To find the pressure at which Si3GeO8 (Pmmm) attains a band gap of 4.62 eV, within 0.03 eV, we performed a series of PBE+D2 calculations with ABINIT 10.8.3. All calculations were performed on structures that had previously been relaxed with PBEsol. Since runs are possible only at 0, 5, 10 and 15 GPa, the answer is restricted to these values.

The first calculation, at 0 GPa, gives 3.91 eV.

The opening run used an extreme setting and fell short of the target. This left settings on only one side to test, so 5 GPa was tried next and yielded 4.15 eV.

From a linear estimate through the previous two runs, the target should lie at about 14.8 GPa. The closest setting that can be used is 15 GPa, and it gives 4.60 eV.

This value lies within the tolerance, so the search was complete after three runs.

For completeness, every run discussed in this section is collected in the following table, arranged in the order in which it was carried out.

| pressure (GPa) | band gap (eV) |
|---|---|
| 0 | 3.91 |
| 5 | 4.15 |
| 15 | 4.60 |